This section searches for the strain along [001] under uniaxial stress that brings the c-axis Drude plasma energy of YZn (CsCl type) to 3.84 eV, within 0.05 eV. All runs use PBEsol in VASP. We can only run the calculations at -3, -1.5, +1.5 and +3 %.

We begin with a run at +1.5 %, which gives 4.30 eV. This is too high, and one run does not show which way to move, so we make a second run at -3 %. It gives 3.52 eV. From a linear estimate based on the last two runs, we expect the target near -1.2 %. We run at -1.5 %, the closest available setting, and obtain 3.86 eV. This meets the target of 3.84 eV within the tolerance, and the search finishes after three runs.